We look for the pressure that brings the lattice parameter a of Bi2AsSeCl (I-4m2) to 4.51 Å, to within 0.01 Å, with TPSS calculations run in VASP. No setting other than 0, 0.5, 1 and 2 GPa can be run.

The run at 0 GPa comes first and returns 4.57 Å. The current result is too high. Because pressure usually shortens the lattice parameters, the step goes to 1 GPa. It gives 4.54 Å. A straight line through the last two runs reaches the target near 2.00 GPa. The nearest available setting is 2 GPa, which gives 4.51 Å. That meets the target 4.51 Å within the tolerance. Search complete after three runs.

The table lists all runs described above in the order in which they were made.

| pressure (GPa) | a (Å) |
|---|---|
| 0 | 4.57 |
| 1 | 4.54 |
| 2 | 4.51 |